Target for this search: a band gap of 1.95 eV, within 0.02 eV, among 8 crystals that contain zinc. Candidates are calculated in turn with DSH in VASP. These results rest on structures relaxed earlier with PBEsol.

Below, each candidate is listed with its known mean atomic mass.

```
candidate	mean atomic mass (u)
Zn2Cd2SnTe5 (P1)	111.23
Mg2ZnHgTe4 (Cm)	103.12
Zn2Cd2SnTe5 (Cc)	111.23
Mg2ZnPbTe4 (Cm)	103.95
ZnSiAs2 (I-42d)	60.83
ZnSiAsP (I2_12_12_1)	49.84
Mg2ZnCdTe4 (Cm)	92.10
Zn2Cd2SnTe5 (Cm)	111.23
```

For crystals that contain zinc, earlier results indicate that band gap mostly falls where mean atomic mass is higher. The search uses this to pick candidates. Starting with Mg2ZnHgTe4, the calculation gives 2.06 eV. Too high. Next is Zn2Cd2SnTe5 (P1), whose mean atomic mass of 111.23 u is higher, with a result of 1.49 eV. From the last two results, a straight line points to a mean atomic mass of about 104.69 u. Closest to that is Mg2ZnPbTe4, with 103.95 u, which gives 1.85 eV. After three runs, the search has not found the wanted crystal. The results so far, together with the rule that guided the search, place its mean atomic mass between 103.12 u and 103.95 u, yet none of the untried candidates falls in that range. The closest result came from Mg2ZnPbTe4, with 1.85 eV.